Finding the biaxial strain in the (0001) plane at which ZnCdSe2 (P6_3mc) reaches a chosen strain normal to the plane

Suppose we need ZnCdSe2 (P6_3mc) with a strain normal to the plane of 2.0 %, within 0.2 %. Which biaxial strain in the (0001) plane achieves this? Calculations with PET-OMat-S in UPET 0.3.1 will tell. Calculations are available only at the following settings: -3, -1.5, +1.5 and +3 %.

Starting at +1.5 %, the calculation yields -1.0 %. So far the result is too low. We know that a crystal that is stretched in a plane usually gets thinner across it. Following that, the next run uses -3 % and yields 2.0 %. With this result inside the tolerance, the search ends after two runs.